The question is at which pressure the density of Si3Sn3P8 (P-6) reaches 3.22 g/cm³, within 0.01 g/cm³. This can be answered with calculations using PET-OMat-S in UPET. Only the following settings can be run: 0, 0.5, 1, 1.5 and 2 GPa.

A first run at 2 GPa comes out at 3.32 g/cm³. The value so far is too high. Since pressure raises the density, the next setting to try is 1 GPa, which gives 3.26 g/cm³.

A straight line through the last two runs reaches the target at about 0.33 GPa. The nearest available setting is 0.5 GPa, which gives 3.22 g/cm³. That counts as a match for the target, and the search is finished after three runs.